Which of these 15 films that contain strontium reaches an ionisation energy of 7.38 eV, to within 0.20 eV? Candidates were calculated one by one, HSE06@PBE in GPAW 26.7.0. Structures were not relaxed at this level but taken from a PBEsol relaxation. For reference, here is the band gap of every candidate, taken from earlier calculations:

\begin{tabular}{lrrr}
\hline
candidate & crystal structure & film & band gap (eV) \\
\hline
SrBrF(100) & P4/nmm & 8.4 Å & 5.449 \\
SrCdF4(11-20) & R-3m & 7.9 Å & 6.131 \\
SrCO3(001) & Pnma & 16.8 Å & 5.240 \\
SrSe(110) & rock salt & 6.6 Å & 2.013 \\
SrSnS3(010) & Pnma & 3.9 Å & 3.729 \\
Sr3As4(010) & Fdd2 & 13.3 Å & 1.192 \\
Sr2MgH5I(10-10) & – & 9 Å, I at the surface & 3.017 \\
SrMoSnO6(11-20) & P312 & 8.0 Å & 3.374 \\
Sr4Sb2O(100) & I4/mmm & 9.9 Å & 0.891 \\
SrCd2As2(10-11) & P-3m1 & 10.2 Å & 1.253 \\
SrPbF4(11-20) & R-3m & 8.3 Å & 6.149 \\
SrSb2O6(10-11) & P-31m & 3.5 Å & 3.604 \\
Sr2MgH6(10-10) & – & 9 Å, H at the surface & 2.422 \\
SrS(001) & rock salt & 14.9 Å & 3.504 \\
BaSrS2(110) & – & 8 Å, Ba at the surface & 2.984 \\
\hline
\end{tabular}

Earlier results for films that contain strontium show that those with a larger band gap mostly have a higher ionisation energy. That guides the choice here.

The first run, for Sr2MgH5I(10-10), gives 5.73 eV. Too low. Moving to a larger band gap, I ran SrCO3(001) (band gap 5.240 eV) and got 5.88 eV. Below target, so the next candidate has a larger band gap: SrPbF4(11-20) at 6.149 eV. It gives 7.22 eV. This crystal meets the target within the tolerance. Total: three runs.